Using CHGNet 0.3.0 in the chgnet package, I looked for the biaxial strain in the (11-20) plane at which the mean nearest-neighbour distance of LaFeNi4 (P-6m2) equals 2.5075 Å to within 0.0020 Å. I could only run the calculations at -1.2, 0, +1.2 and +2.4 %, so the answer has to come from those settings.

The first calculation, at 0 %, comes out at 2.5330 Å. So far the value was too high. It is well established that stretching a crystal usually moves its atoms apart, so the next setting to try was -1.2 %, and it gave 2.5083 Å. That is close enough to the target of 2.5075 Å, so the search ends after two runs.